### Searching crystals that contain tungsten for a target minimum direct gap

The aim is to find, among 14 crystals that contain tungsten, one whose minimum direct gap comes to 1.354 eV, within 0.030 eV. I ran HSE06@PBE in GPAW for one candidate at a time. I took the crystal structures as relaxed with r2SCAN+rVV10 and did not relax them again. For all candidates the mean atomic mass was known beforehand, as listed here.

| candidate | mean atomic mass (u) |
|---|---|
| WMo3Se8 (Pmm2) | 91.95 |
| W2Mo2TeSe7 (Cm) | 103.33 |
| WMoTe3Se (P2_1/m) | 123.59 |
| WMoO6 (Pmn2_1) | 46.97 |
| WMo3S8 (Pmm2) | 60.68 |
| W4Te7Se (Cm) | 142.29 |
| WSe2 (P6_3/mmc) | 113.93 |
| WMo3Te6Se2 (P3m1) | 116.27 |
| WMoSe4 (P-6m2) | 99.28 |
| W4TeSe3S4 (Pm) | 102.34 |
| W2MoTe6 (P3m1) | 136.58 |
| W2Mo2Se7S (P3m1) | 95.37 |
| W4Te7Se (Pm) | 142.29 |
| W2Te3Se (P3m1) | 138.24 |

For crystals that contain tungsten, the earlier data suggest a pattern: the mean atomic mass and the minimum direct gap mostly move in opposite directions. So when I needed a smaller minimum direct gap, I looked at candidates with a higher mean atomic mass. The first candidate was WMo3Se8. Its minimum direct gap came out as 1.585 eV. The value lies above the target, so I went on to W4TeSe3S4, whose mean atomic mass is higher (102.34 u). It gave 1.649 eV. W4TeSe3S4 did not follow the rule of thumb: its result moved away from the target. So the mean atomic mass is only part of the picture, and the search continued. To bring the value down, I turned to a crystal with a higher mean atomic mass. That was WSe2, at 113.93 u, which gave 1.955 eV. With WSe2 the value moved away from the target, which the rule of thumb did not predict. The mean atomic mass is not the whole story, and I continued. To bring the value down, I turned to a crystal with a higher mean atomic mass. That was W2Te3Se, at 138.24 u, which gave 1.292 eV. From a linear estimate through the last two results, the target lies near a mean atomic mass of 135.97 u. The closest remaining candidate is W2MoTe6, at 136.58 u. It gave 1.358 eV. This crystal is the one I was looking for, so the search ends here.